The question here is at which biaxial strain in the (001) plane the volume per atom of Ba2ZrTe4 (I4/mmm) reaches 36.18 Å³, within 0.06 Å³. Calculations with PBEsol in GPAW 26.7.0 answer it. Since the calculations can only be done at -2.4, -1.6, -0.8 and 0 %, the question really comes down to which of these settings gets closest.

A first run at -1.6 % gives 36.62 Å³. The current result is too high, and stretching a crystal usually gives it more volume. Putting those two together, the next setting to try was -2.4 %. It gave 36.20 Å³. That is within the tolerance, so the search stops here.